This search looked for the pressure that brought the density of Zr3HfO8 (Pmmm) to 7.35 g/cm³, within 0.01 g/cm³, using PBE calculations in GPAW. Runs were possible only at 0, 3, 6 and 9 GPa.

A first run was made at 9 GPa, giving 7.52 g/cm³. The value so far was too high. Since pressure raises the density, the next run used 6 GPa, which gave 7.43 g/cm³. A linear estimate from the last two runs put the target at about 3.3 GPa, so the next run was at 3 GPa, the closest setting available. It gave 7.35 g/cm³. With 7.35 g/cm³ at 3 GPa, the target was met and the search stopped after three runs.

All runs described above are listed below in the order in which they were carried out.

| pressure (GPa) | density (g/cm³) |
|---|---|
| 9 | 7.52 |
| 6 | 7.43 |
| 3 | 7.35 |